## Which pressure gives AlInO3 (cubic perovskite) the right lattice parameter a

At which pressure does AlInO3 (cubic perovskite) reach a lattice parameter a of 3.66 Å, within 0.01 Å? We answer that by running PBE calculations in VASP 6.6.1. The runs are limited to 0, 3, 6 and 9 GPa, with nothing in between.

We start at 0 GPa and get 3.72 Å. The value so far is too high, and we know that pressure usually shortens the lattice parameters. That points us to 3 GPa, which gives 3.70 Å.

From a straight line through the last two runs, the target should be around 9.0 GPa. We run at 9 GPa, the nearest available setting, and get 3.66 Å. So we're within the tolerance, and that ends the search.